### A target formation energy among crystals that contain zirconium

The aim is to find, among 13 crystals that contain zirconium, one with a formation energy of -2.3838 eV/atom, within 0.1000 eV/atom. Candidates are calculated one by one with SevenNet-l3i5 in SevenNet. Below is the mean nearest-neighbour distance for each candidate, as found in earlier calculations.

| candidate | structure | mean nearest-neighbour distance (Å) |
|---|---|---|
| Sr3Zr2Nb2O12 | R-3m | 2.1665 |
| ZrTi2Nb3N6 | P3m1 | 2.1853 |
| ScZr2CuO6 | I-42m | 2.1687 |
| Zr6Ga2Ni | P-62m | 2.7930 |
| ZrHf2TiO8 | Amm2 | 2.0043 |
| La2ZrS2N2 | P-6m2 | 2.5225 |
| ZrMoN2 | P-6 | 2.1482 |
| ZrHfVN3 | Imm2 | 2.1648 |
| ZrSi5Ge6 | C2 | 2.4305 |
| ZrNb2Pb3O9 | Pm | 2.1459 |
| Zr3HfSe8 | P-4m2 | 2.7102 |
| ZrTiSn2O6 | P4/mmm | 2.1689 |
| Zr2TiN3 | P-3m1 | 2.2308 |

Earlier results for crystals that contain zirconium show that those with a larger mean nearest-neighbour distance mostly have a higher formation energy. This guides the choice of candidate.

The search starts with ZrSi5Ge6, which gives 0.1261 eV/atom. Since the value is too high, ZrNb2Pb3O9 is tried next for its smaller mean nearest-neighbour distance of 2.1459 Å. It gives -2.0758 eV/atom. The last result is too high. A smaller mean nearest-neighbour distance points to ZrHf2TiO8 (2.0043 Å), which gives -3.2805 eV/atom. The search stops here. Judging by the results and the rule that guided the search, a crystal with -2.3838 eV/atom should have a mean nearest-neighbour distance from 2.0043 Å to 2.1459 Å. No candidate still untried has a mean nearest-neighbour distance in that window. The closest was ZrNb2Pb3O9, with -2.0758 eV/atom.